### Search among crystals of four elements for a specified formation energy

This section searches 10 crystals of four elements for one with a formation energy of -1.12 eV/atom within 0.04 eV/atom. Each candidate's formation energy is calculated in turn with PET-OMAD-S+D3(BJ), using UPET.

The candidates and their mean nearest-neighbour distance, as obtained in earlier calculations, are tabulated below.

```
candidate	structure	mean nearest-neighbour distance (Å)
CaMgPb2P4	P222_1	2.5843
AlGa3SbAs3	Amm2	2.4497
Al5GaSb2P4	Cm	2.3918
ScAsTe2Se	R3m	2.7404
NaPTeSe	P3m1	2.5457
AlGaPN	P3m1	2.0434
Zn5TeSeS3	Imm2	2.3592
Al2GaSb2As	I-4m2	2.5395
ScAl3B4N8	Pm	1.6382
YSc2InN4	C2/m	2.2514
```

Previous results show a tendency, within crystals of four elements, for a larger mean nearest-neighbour distance to go with a higher formation energy. This informs the order in which candidates are examined.

The search starts with Al2GaSb2As, which gives -0.13 eV/atom. This is too high, so a crystal with a smaller mean nearest-neighbour distance comes next: AlGaPN, whose mean nearest-neighbour distance is 2.0434 Å. It gives -0.55 eV/atom. With the value above the target, a candidate with a smaller mean nearest-neighbour distance is needed, and ScAl3B4N8 (1.6382 Å) gives -1.15 eV/atom. This is the crystal that was sought, and the search ends here.